To find the biaxial strain in the (0001) plane giving CdS (wurtzite) a volume per atom of 26.28 Å³ (tolerance 0.02 Å³), a series of PBE calculations was carried out in Quantum ESPRESSO. Runs can be carried out at 0, +0.5, +1 and +1.5 %, and nowhere in between.

The initial calculation, at +1.5 %, returns 26.41 Å³.

At this stage the result is too high. It is known that stretching a crystal usually gives it more volume, so the search moved to +1 %, which gave 26.27 Å³. This lies within the tolerance, so the search ends here.